The aim was to find which of 13 films that contain zirconium has an ionisation energy of 6.9 eV, within 0.1 eV. Candidates were calculated one after another using r2SCAN in VASP. The calculations used structures that had previously been relaxed with PBEsol.

For each candidate, the band gap has been calculated previously. The values are collected below.

| candidate | crystal structure | film | band gap (eV) |
|---|---|---|---|
| ZrGeO4(100) | I-4m2 | 7.6 Å | 3.361 |
| ZrSiSO3(110) | – | 9 Å, S at the surface | 2.466 |
| Li2ZrN2(10-11) | P-3m1 | 7.5 Å | 1.306 |
| ZrSiN2F2(010) | – | 7 Å, F at the surface | 3.150 |
| Zr3Se2O4(100) | – | 8 Å, Se at the surface | 0.963 |
| ZrS2(010) | P2_1/c | 12.7 Å | 1.047 |
| ZrPtGe(110) | half-Heusler | 4.3 Å | 0.222 |
| ZrGeTe4(110) | Cmc2_1 | 11.5 Å | 0.655 |
| ZrHfO4(100) | Pmmn | 5.4 Å | 3.011 |
| ZrTiS4(010) | P2_1/m | 7.3 Å | 1.159 |
| ZrSnS4(110) | – | 8 Å, S at the surface | 1.178 |
| Zr4HfO10(101) | I4/m | 8.5 Å | 4.435 |
| Zr3Si3Br2N6F4(010) | – | 7 Å, Br at the surface | 3.184 |

Earlier results for films that contain zirconium show that those with a larger band gap mostly have a higher ionisation energy. This trend guides the choice of candidates.

The first candidate was ZrPtGe(110), with an ionisation energy of 4.0 eV.

Since the value was below the target, we chose a crystal with a larger band gap. The choice was ZrGeO4(100), at 3.361 eV, which gave 6.9 eV.

It is therefore the crystal that was looked for. The search required two runs.